Using VASP with PBE, we look for the biaxial strain in the (10-10) plane at which the volume per atom of Y2MnCrO6 (P-6m2) comes to 12.82 Å³, to within 0.03 Å³. At settings other than -2.4, -1.2, 0, +1.2 and +2.4 %, no runs can be done.

First run: 0 %, giving 12.70 Å³. So far the result is too low. Because stretching a crystal usually gives it more volume, the search turns to +1.2 %. The run there gives 12.84 Å³. The target of 12.82 Å³ is met within the tolerance, and the search is complete after two runs.